# A target band gap among crystals of space group Pm

A band gap of 2.95 eV, within 0.10 eV, is wanted from one of 10 crystals of space group Pm. Calculations with PBEsol in GPAW test the candidates one after another. Before these calculations, each structure was relaxed with PBE.

As a guide, here is the known mean atomic mass of every candidate.

| candidate | mean atomic mass (u) |
|---|---|
| KLiH2O2 | 13.3 |
| Hf3GeSn2N8 | 68.4 |
| RbNaH2O2 | 23.7 |
| Zn3CdSe2S2 | 66.3 |
| GaInSbP | 84.3 |
| MgZnCd6Hg2Te10 | 122.1 |
| InAlN2 | 42.5 |
| Ta3AgW4 | 173.3 |
| Zr2TiMoSi4 | 54.8 |
| LiZnAl4Fe2Ni4 | 43.9 |

For crystals of space group Pm, earlier results show that a higher mean atomic mass mostly goes with a smaller band gap. This guides the choice. GaInSbP is tried first. Its band gap is 0.00 eV. The value is too low. Next comes KLiH2O2, whose mean atomic mass is lower, at 13.3 u. It gives 3.00 eV. This is the crystal we looked for.